# Finding a crystal with a chosen change in volume per atom among silver-doped crystals that contain oxygen

We have 10 silver-doped crystals that contain oxygen and want the one whose change in volume per atom is 3.78 %, give or take 0.20 %. Each candidate is calculated separately with PBEsol in VASP.

Here are the distances to the site's neighbours of the candidates, taken from calculations done before:

```
candidate   crystal structure                      defect  mean distance to neighbours (Å)
MgCd3O4                  Amm2  Ag-doped, cell of 32 atoms                             2.22
Mg2Zn3CdO6               P3m1  Ag-doped, cell of 36 atoms                             2.24
Si3GeO8                  Immm  Ag-doped, cell of 36 atoms                             1.99
ZnAlGaO4                 Imma  Ag-doped, cell of 28 atoms                             2.10
TiSnO3                   P4mm  Ag-doped, cell of 30 atoms                             2.54
FeAl2O4                spinel  Ag-doped, cell of 28 atoms                             2.12
MgZn3O4                  P3m1  Ag-doped, cell of 32 atoms                             2.18
MgCuO2                 P2_1/m  Ag-doped, cell of 32 atoms                             2.36
Sr2MgSO6                Fm-3m  Ag-doped, cell of 40 atoms                             2.19
HfCdB2O6                  R-3  Ag-doped, cell of 40 atoms                             2.33
```

Among silver-doped crystals that contain oxygen, a larger distance to the site's neighbours has mostly gone together with a smaller change in volume per atom in earlier results, and we can use that to pick candidates.

I started with Ag-doped MgCd3O4, which gives 0.60 %. We are below the target, so I chose Ag-doped Si3GeO8, which has a smaller distance to the site's neighbours (1.99 Å). The calculation gives 3.70 %. So this crystal is the one, found after two runs.